# Matching a target mean nearest-neighbour distance within a set of crystals that contain silicon

We searched 11 crystals that contain silicon for a mean nearest-neighbour distance of 2.42 Å (within 0.03 Å). The mean nearest-neighbour distance of each candidate was computed in turn with r2SCAN in VASP.

The table below gives the mean atomic mass of each candidate, which is known beforehand.

| candidate | structure | mean atomic mass (u) |
|---|---|---|
| SiGe3 | C2/m | 61 |
| Zr2SiGeO8 | I-4m2 | 34 |
| Pd4SiGe | P4/mmm | 88 |
| Si3SnO8 | Cmmm | 28 |
| InAgSi2O6 | I-42m | 37 |
| HfSiC2 | P-4m2 | 58 |
| Co2SiGe | P2_1 | 55 |
| W2Si3Ge | Amm2 | 87 |
| SrCd2Si2 | P-3m1 | 74 |
| CdFe6Si | R-3m | 59 |
| Si6GeC | R3 | 32 |

Earlier results for crystals that contain silicon show that those with a higher mean atomic mass mostly have a larger mean nearest-neighbour distance, and we use this to guide the choice among them.

1. We begin with Si6GeC, whose mean nearest-neighbour distance comes out at 2.13 Å.
2. To bring the result up, we pick a crystal with a higher mean atomic mass, namely Co2SiGe (55 u), and obtain 2.32 Å.
3. The last two results, joined by a straight line, suggest a mean atomic mass of about 67 u. Among the remaining crystals, SiGe3 with 61 u is closest. Its result is 2.40 Å.

This is within the tolerance of the target value, so this crystal is the one we were looking for, found after three runs.